This exercise looks for a work function of 4.40 eV, within 0.04 eV, among 14 films with (0001) faces. Candidates are run one after the other with PBEsol in Quantum ESPRESSO 7.5.

Known values of the mean nearest-neighbour distance from earlier calculations are given for all candidates in the table below.

```
candidate       crystal structure                     film  mean nearest-neighbour distance (Å)
TlMo3Te3(0001)             P6_3/m                    6.8 Å                                 2.76
Ta2Co9W(0001)                R-3m                   12.3 Å                                 2.45
MnFe2Ni9(0001)              P-3m1                   18.2 Å                                 2.45
In(0001)                      hcp                   10.5 Å                                 3.21
TiCoO3(0001)                  R-3                   18.4 Å                                 1.89
Zr(0001)                      hcp                   15.4 Å                                 3.07
Ti3Al2(0001)                    –  12 Å, Al at the surface                                 2.82
Ge(0001)                      hcp                   10.0 Å                                 2.84
Cu(0001)                      hcp                    4.1 Å                                 2.51
Ni(0001)                      hcp                   22.1 Å                                 2.44
ScCd3(0001)              P6_3/mmc                    4.8 Å                                 2.93
InMo3Se3(0001)             P6_3/m                    4.5 Å                                 2.57
Hf2Ti9In(0001)                  –   7 Å, Hf at the surface                                 2.83
Cu9Au2Pt(0001)              P-3m1                   19.2 Å                                 2.58
```

The search is guided by earlier results for films with (0001) faces: where the mean nearest-neighbour distance is larger, the work function is mostly smaller.

For TiCoO3(0001), the first candidate, the calculation gives 4.76 eV. We need a lower value and therefore a larger mean nearest-neighbour distance. The next candidate, Ni(0001) (2.44 Å), yields 5.22 eV. The rule of thumb fails for Ni(0001), whose result moved away from the target. Since the mean nearest-neighbour distance is not the only factor, we keep searching. Since the value is above the target, the next choice is ScCd3(0001), whose mean nearest-neighbour distance is larger at 2.93 Å. The result is 4.12 eV. The last two results, joined by a straight line, point to a mean nearest-neighbour distance near 2.81 Å. Running Ti3Al2(0001), whose mean nearest-neighbour distance of 2.82 Å is the nearest among those left, gives 4.56 eV. A straight line through the last two results puts the target at a mean nearest-neighbour distance of about 2.86 Å. Of those left, Ge(0001) comes nearest (2.84 Å), and it gives 4.39 eV. This crystal is the one that was looked for, and the search ends.